Locating a required maximum zone-centre phonon frequency without LO shift among crystals of three elements

Exercise: which of 15 crystals of three elements has a maximum zone-centre phonon frequency without LO shift of 612.06 cm⁻¹, within 30.00 cm⁻¹? The maximum zone-centre phonon frequency without LO shift is calculated with PBEsol in VASP 6.6.1, one candidate at a time. Start from mean nearest-neighbour distance, known for each candidate from earlier calculations.

| candidate | structure | mean nearest-neighbour distance (Å) |
|---|---|---|
| K2PtH6 | Fm-3m | 1.918 |
| K2NiF6 | Fm-3m | 2.026 |
| GaInTe2 | I4/mcm | 2.828 |
| Ca3GeN | Pm-3m | 2.578 |
| LiGaSi | half-Heusler | 2.529 |
| Lu3InN | Pm-3m | 2.500 |
| Si3SnO8 | Immm | 1.790 |
| Sr3V2O8 | R-3m | 1.883 |
| NiCuPt | half-Heusler | 2.402 |
| HfV2C3 | P-3m1 | 2.121 |
| InAuTe | P6_3/mmc | 2.951 |
| TaCo2Rh | P4/mmm | 2.598 |
| Mg7ZnO8 | Cmmm | 2.096 |
| SrNbO3 | cubic perovskite | 2.176 |
| ZrCrN2 | P4/mmm | 2.177 |

Use the trend found earlier for crystals of three elements: a larger mean nearest-neighbour distance mostly means a lower maximum zone-centre phonon frequency without LO shift. Calculating InAuTe first yields a maximum zone-centre phonon frequency without LO shift of 138.79 cm⁻¹. To bring the value up, we choose a smaller mean nearest-neighbour distance. Ca3GeN has 2.578 Å and gives 348.21 cm⁻¹. By a straight line through the last two points, the target needs a mean nearest-neighbour distance near 2.108 Å. Mg7ZnO8, with 2.096 Å, is closest among the rest and yields 574.24 cm⁻¹. A linear estimate places the target at about 2.015 Å in mean nearest-neighbour distance. Of the remaining crystals, K2NiF6 (2.026 Å) is nearest. Result: 640.54 cm⁻¹. This crystal meets the tolerance and ends the search.